Among 10 crystals that contain aluminium, a crystal with an effective hole mass of 0.56 mₑ ± 0.02 mₑ is sought. Candidates are calculated one after another using the unnamed code at the r2SCAN+D3(BJ) level.

For each candidate, the minimum direct gap has been obtained in earlier calculations. These values are listed here.

| candidate | minimum direct gap (eV) |
|---|---|
| AlGa2In3N6 (Cm) | 1.095 |
| ScAlO3 (R3c) | 5.408 |
| Al3Ga5Se8 (P3m1) | 1.812 |
| Al4TeSeS2 (P3m1) | 1.761 |
| Al2GaAs2P (Cm) | 1.934 |
| AlGa2As3 (P3m1) | 1.377 |
| AlGa2Sb3 (P3m1) | 0.769 |
| AlGaInAs3 (Imm2) | 1.057 |
| Al3Ga2As5 (R3m) | 1.565 |
| Al3Ga2InP6 (P31m) | 2.132 |

Earlier results for crystals that contain aluminium show that those with a larger minimum direct gap mostly have a larger effective hole mass. This is used to guide the choice of candidates. AlGa2As3 was calculated first and yielded 0.18 mₑ. As the last result is too low, Al3Ga2InP6, with a larger minimum direct gap (2.132 eV), was calculated next and gave 0.34 mₑ. Being below the target, the result points to a larger minimum direct gap. For ScAlO3 (minimum direct gap 5.408 eV), the calculation gave 1.11 mₑ. The search was ended without a match. On the basis of the results so far and the rule that guided the search, the wanted crystal is expected to have a minimum direct gap between 2.132 eV and 5.408 eV, but none of the untried candidates falls in that range. The closest result was obtained for Al3Ga2InP6, at 0.34 mₑ.